Which of 14 crystals that contain hafnium has a formation energy of -1.474 eV/atom, within 0.100 eV/atom? The formation energy is calculated with PBE in VASP 6.6.1 for one candidate at a time.

Mean nearest-neighbour distance from earlier calculations, by candidate:

| candidate | mean nearest-neighbour distance (Å) |
|---|---|
| ZrHfNbNiSi4 (P1) | 2.48 |
| HfWSe4 (Pc) | 2.58 |
| Ba3HfSn2O9 (Cmmm) | 2.26 |
| Hf2Ni2Sn (P4/mbm) | 2.64 |
| HfNbIn2Si2 (P-3m1) | 2.76 |
| HfGeO3 (cubic perovskite) | 2.22 |
| Hf2GeO6 (Immm) | 2.14 |
| HfTi2SiO8 (C2/m) | 1.88 |
| HfNbSi2O8 (P2) | 1.84 |
| HfTi2GeO8 (P422) | 1.93 |
| HfMoC2 (P4/mmm) | 2.23 |
| Zr3HfW2N6 (P-3m1) | 2.25 |
| ZrHfTi2N2 (Pm) | 2.15 |
| BaMgZrHfO6 (Pmmm) | 2.24 |

Among crystals that contain hafnium, a larger mean nearest-neighbour distance mostly goes with a higher formation energy, according to earlier results. The search uses this.

The first candidate is Hf2GeO6, with a formation energy of -2.590 eV/atom. That is too low. Next comes a crystal with a larger mean nearest-neighbour distance: ZrHfNbNiSi4, at 2.48 Å. It gives -0.565 eV/atom. Linear estimate: target at mean nearest-neighbour distance ≈ 2.33 Å. The closest remaining candidate, Ba3HfSn2O9 at 2.26 Å, gives -2.586 eV/atom. In total, three runs were made. The wanted mean nearest-neighbour distance was expected between 2.26 Å and 2.48 Å, judging by the results and the rule that directed the search. The untried candidates all lie outside this range. The closest result belongs to ZrHfNbNiSi4: -0.565 eV/atom.